Which pressure brings the volume per atom of MnCoAs2 (Pmn2_1) to a set value?

Which pressure gives MnCoAs2 (Pmn2_1) a volume per atom of 12.73 Å³, to within 0.08 Å³? Runs with MACE-MPA-0 in MACE settle the question. Only the settings 0, 4, 8, 12 and 16 GPa are available for runs.

The search begins at 8 GPa, which gives 13.33 Å³. The current value is too high. From physics we know that pressure lowers the volume per atom, so 12 GPa is the sensible next choice. It yields 13.01 Å³. A straight line through the last two runs reaches the target at about 15.5 GPa. The nearest available setting is 16 GPa, which gives 12.74 Å³. With this result the search is complete.